The question addressed here is which of 8 crystals of space group I4/mmm that contain nitrogen reaches an elastic constant C12 of 162 GPa, allowing a deviation of 9 GPa. Candidates were calculated singly with PBEsol in VASP. The formation energy of each candidate is known from earlier calculations and is listed in the table below.

```
candidate  formation energy (eV/atom)
Mg2ZnN2                       -0.5658
Sr2ZnN2                       -0.6605
Zr2HfN3                       -1.9758
Ti3C2N                        -1.2913
Ca2ZnN2                       -0.8076
Sc4AlN5                       -1.8788
Ti2MoCN2                      -1.2494
TiTa2N3                       -1.3894
```

In earlier results for crystals of space group I4/mmm that contain nitrogen, crystals with a higher formation energy have mostly shown a lower elastic constant C12. This observation is used to choose among the candidates.

The search begins with TiTa2N3, which gives 332 GPa.

To lower the result, a candidate with a higher formation energy is needed. Sr2ZnN2, at -0.6605 eV/atom, gives 35 GPa.

Linear estimate from the last two results: a formation energy of about -0.9722 eV/atom. The closest remaining candidate is Ca2ZnN2, at -0.8076 eV/atom. It gives 35 GPa.

As the result falls short of the target, the search moves to a lower formation energy. The next candidate, Ti3C2N (-1.2913 eV/atom), yields 166 GPa.

This crystal meets the target within the tolerance and is the one sought.